The task is to find the pressure at which TaNb2N3 (Immm) has a lattice parameter c of 9.288 Å, to within 0.003 Å, using calculations with PBEsol in SIESTA. The set of possible settings is fixed: runs can be made at 0, 2, 4 and 6 GPa, but not at any other value.

As a starting point we take 0 GPa, and the result is 9.334 Å. Since the value is too high and pressure usually shortens the lattice parameters, there is no need to test settings on the other side. The next run, at 2 GPa, produces 9.316 Å.

The linear estimate based on the last two runs is about 5.1 GPa. Since 6 GPa is the nearest setting we have, we run there and find 9.279 Å. One of the runs at 2 GPa and 6 GPa is above the target and the other below, so we choose 4 GPa between them. The result is 9.295 Å. Since 4 GPa and 6 GPa are neighbouring settings and neither of their results comes within the tolerance of the target, there is nothing left to try, even though the target of 9.288 Å lies between them. We therefore record 4 GPa, with 9.295 Å, as the closest setting, and note that linear interpolation puts the target at about 4.9 GPa.